This search covers 11 crystals of four elements. The target mean nearest-neighbour distance is 1.99 Å, with a tolerance of 0.02 Å. One candidate at a time is calculated with r2SCAN, using VASP.

The mean atomic mass of all candidates is already available. It is listed below.

```
candidate    structure  mean atomic mass (u)
Mg3Zn2CdTe6       P31m                    90
CoNiPt6Si8          Cm                    95
Al2GaAsN2           Cm                    38
SrLaCuO4          Cmcm                    51
Zn6TeSeS4         P3m1                    61
YSc2GaN4          Cmmm                    38
FeCoNi6B4         Amm2                    43
NaBiSO          I4_1md                    70
RbRu2BiO6       P4/mmm                    59
Ti4ZnPbC2        P-6m2                    61
Cs2NaYBr6        Fm-3m                    86
```

We use a rule from earlier results for crystals of four elements. In these crystals, the mean nearest-neighbour distance mostly rises with the mean atomic mass. So a higher mean atomic mass points to a larger mean nearest-neighbour distance.

The search begins with NaBiSO, which gives 2.41 Å. Since the result is too high, the next candidate has a lower mean atomic mass. It is FeCoNi6B4, whose mean atomic mass is 43 u. The calculation gives 2.10 Å. The value is too high. We therefore choose a crystal with a lower mean atomic mass. That crystal is Al2GaAsN2, with 38 u. It gives 2.00 Å. The value meets the target of 1.99 Å. The search ends with this crystal.